## A search over crystals that contain tantalum for a set band gap

We have 9 crystals that contain tantalum. We look for one with a band gap of 3.79 eV, within 0.20 eV. Each candidate is calculated separately with rSCAN, using Quantum ESPRESSO. The structures used here come from an earlier relaxation with r2SCAN.

For every candidate we already know the mean atomic mass. The table gives it.

| candidate | structure | mean atomic mass (u) |
|---|---|---|
| TaVO5 | P2/m | 44.56 |
| TaW3Mo2 | Cm | 154.06 |
| LaY2TaO7 | Cmcm | 55.42 |
| La2TaNbO8 | C2 | 56.64 |
| La3TaO7 | Cmcm | 64.52 |
| TaP | WC type | 105.96 |
| NaTaO3 | R-3 | 50.39 |
| TaNb4N5 | Cm | 62.26 |
| TaMo3 | P4/mmm | 117.20 |

Earlier results for crystals that contain tantalum show that those with a higher mean atomic mass mostly have a smaller band gap. We use this to choose the next candidate.

First we calculate TaMo3. This gives 0.00 eV.

We are too low. A crystal with a lower mean atomic mass should help. NaTaO3 has 50.39 u and gives 4.82 eV.

Fit a straight line to the last two results. The target then lies at a mean atomic mass of roughly 64.67 u. So we take La3TaO7, whose mean atomic mass is 64.52 u. It gives 3.66 eV.

The search ends here, since this crystal is the one we looked for.